It was to be found at which pressure the mean nearest-neighbour distance of MgAg (CsCl type) comes to 2.8106 Å, within 0.0050 Å. For this, calculations were run with PBEsol in VASP 6.6.1. Only 0, 2.5, 5 and 10 GPa are available as settings for these runs.

First, a run at 0 GPa was made, giving 2.8432 Å. The run so far gave a value that is too high, and pressure usually brings the atoms closer together. This points towards 5 GPa, which was run next and gave 2.7874 Å.

A straight line through the last two results gives about 2.9 GPa for the target. The nearest available setting is 2.5 GPa, which gave 2.8134 Å. This lies within the tolerance, and the search was stopped after three runs.